Among 12 films that contain oxygen, the one with an electron affinity of 5.3 eV, within 0.1 eV, is sought. The electron affinity is calculated with PBE in VASP for one candidate at a time. The crystal structures used here had been relaxed beforehand with PBEsol. Below, each candidate is listed with its band gap from earlier calculations.

```
candidate        crystal structure                    film  band gap (eV)
Mg2CdO3(110)                I4/mmm                   4.4 Å            1.4
Si6Sb2N4O3(010)                  –  8 Å, Sb at the surface            1.4
CdSO4(100)                  Pmn2_1                  16.3 Å            3.0
GeSnO4(010)                   Cmmm                   9.8 Å            1.0
Cd2SnO4(010)                  Pbam                  14.9 Å            0.6
CdSnO3(11-20)                  R-3                   8.2 Å            1.3
Al2O3(100)                    C2/m                   5.7 Å            4.2
TiGeO4(010)                   Cmmm                   6.4 Å            1.8
Mg2As2O7(110)                 C2/m                  15.3 Å            3.4
WO3(11-20)                  P6/mmm                   8.6 Å            0.7
TiO2(110)                        –   8 Å, O at the surface            2.6
Mg2ZnO3(001)                I4/mmm                  19.0 Å            2.2
```

For films that contain oxygen, it is known from earlier results that a larger band gap is mostly accompanied by a smaller electron affinity. This trend is used to select the next candidate. A first calculation is made for Si6Sb2N4O3(010), yielding 2.7 eV. The last result falls short of the target. A candidate with a smaller band gap is therefore calculated: Cd2SnO4(010) (0.6 eV), which yields 5.3 eV. This is within the tolerance around the target of 5.3 eV, so this crystal is the one sought. The search is ended after two runs.